Calculations with PET-OMAD-S in UPET are used to find a strain along [1-100] under uniaxial stress for Ge3N4 (P6_3/m). At that setting, the volume per atom should equal 12.473 Å³ within 0.005 Å³. The choice of setting is limited. A run can be made at 0, +0.75, +1.5 and +2.25 % only.

A first calculation at 0 % yields 12.367 Å³. The current value is too low. We recall that stretching a crystal usually gives it more volume. This points to +0.75 % as the next setting, and the calculation gives 12.403 Å³. A straight line through the two latest results suggests about +2.21 %. Since +2.25 % is the nearest setting, we run there. It gives 12.476 Å³. The target of 12.473 Å³ is thus met. The search required three runs.

For reference, the runs are listed below in the order in which they were made.

| strain (%) | volume per atom (Å³) |
|---|---|
| 0 | 12.367 |
| 0.75 | 12.403 |
| 2.25 | 12.476 |